**The density of Co5Ni4Pd (P3m1) as a function of biaxial strain in the (0001) plane**

Calculations with PBEsol in VASP 6.6.1 serve to find the biaxial strain in the (0001) plane that brings the density of Co5Ni4Pd (P3m1) to 9.690 g/cm³, to within 0.020 g/cm³. Calculations are available only at -2.25, -1.5, -0.75 and 0 %, so the answer must be chosen from these settings.

In the first run, at -1.5 %, the value obtained is 9.888 g/cm³. It is known that stretching a crystal usually lowers its density. The present value is too high, so the search moves to 0 % and obtains 9.688 g/cm³. With this result inside the tolerance, the search stops. Interpolation between the runs puts the exact value of 9.690 g/cm³ at about -0.015 %.